Among 10 crystals of three elements, a crystal with a band gap of 1.0 eV, within 0.2 eV, was sought. Candidates were calculated one after another with LDA in the unnamed code. The table below lists the mean nearest-neighbour distance of the candidates, as obtained in earlier calculations.

| candidate | structure | mean nearest-neighbour distance (Å) |
|---|---|---|
| Si3GeO8 | P3m1 | 1.605 |
| Nb3Co7Mo3 | R3m | 2.443 |
| Ru2PS | Pmm2 | 2.347 |
| SiCO4 | P-6m2 | 1.413 |
| ZrHfO4 | P-4m2 | 2.060 |
| Sc3Ga2N5 | R-3m | 2.154 |
| NaNO3 | R-3c | 1.458 |
| Ge3SnSe4 | Pm-3m | 2.815 |
| Ga2AsP | P-4m2 | 2.366 |
| MgCdS2 | P3m1 | 2.443 |

For crystals of three elements, a larger mean nearest-neighbour distance had mostly coincided with a smaller band gap in earlier results, so candidates were selected with this in mind. The calculation for Si3GeO8, the first candidate, gave 4.8 eV. The value exceeded the target, and Nb3Co7Mo3, whose mean nearest-neighbour distance of 2.443 Å was larger, was calculated next. It gave 0.0 eV. The last two results, joined by a straight line, pointed to a mean nearest-neighbour distance of about 2.268 Å. The nearest remaining candidate, Ru2PS with 2.347 Å, gave 0.0 eV. This was too low, so a crystal with a smaller mean nearest-neighbour distance was tried next: Sc3Ga2N5, with a mean nearest-neighbour distance of 2.154 Å. It gave 0.8 eV. This crystal met the target within the tolerance, which concluded the search after four runs.